# Ge3Sn (P-4m2): setting the volume per atom by adjusting the strain along [110] under uniaxial stress

The aim was a volume per atom of 25.15 Å³ for Ge3Sn (P-4m2), within 0.01 Å³, by adjusting the strain along [110] under uniaxial stress. All runs were LDA calculations in GPAW 26.7.0. The calculations can only be run at -1, 0, +1 and +2 %.

I started at 0 %, which gave 24.95 Å³. So far the value had come out too low. As stretching a crystal usually gives it more volume, the sensible next step was +2 %, and that run gave 25.15 Å³. This meets the target of 25.15 Å³. The answer is therefore +2 %, with 25.15 Å³, found in two runs.